Calculations with HSE06@PBE in GPAW are used to identify which of 14 crystals that contain gallium has a minimum direct gap of 1.551 eV, within 0.200 eV. The candidates are treated one at a time. The calculations were performed on structures relaxed beforehand with PBE. For all candidates, the mean atomic mass is available beforehand. The values are as follows.

\begin{tabular}{lr}
\hline
candidate & mean atomic mass (u) \\
\hline
AlGa3P4 (P-4m2) & 45 \\
AlGa2Sb2P (Imm2) & 73 \\
Ga4SbAsP2 (Pmm2) & 67 \\
Ga3NO3 (R-3m) & 39 \\
Al3GaP4 (P-43m) & 34 \\
Ga4In4As3P5 (P1) & 70 \\
GaBO3 (R-3c) & 26 \\
GaInBP3 (Cm) & 48 \\
InGaZnO4 (Imma) & 45 \\
AlGa2B3N6 (P3m1) & 24 \\
Ga6As5P (Cm) & 69 \\
Ga2AsP (Pmc2\_1) & 61 \\
Ga2SiO5 (Pnnm) & 31 \\
Al3Ga3As2P4 (Pmm2) & 47 \\
\hline
\end{tabular}

For crystals that contain gallium, earlier results indicate that the minimum direct gap is mostly smaller where the mean atomic mass is higher. The choice of the next candidate follows this.

The first candidate is AlGa2Sb2P, whose minimum direct gap comes out as 0.718 eV.

The result lies below the target. Moving to a lower mean atomic mass, the next candidate is Ga2AsP, at 61 u, and it gives 1.627 eV.

The search is complete, since this crystal meets the target, 1.551 eV.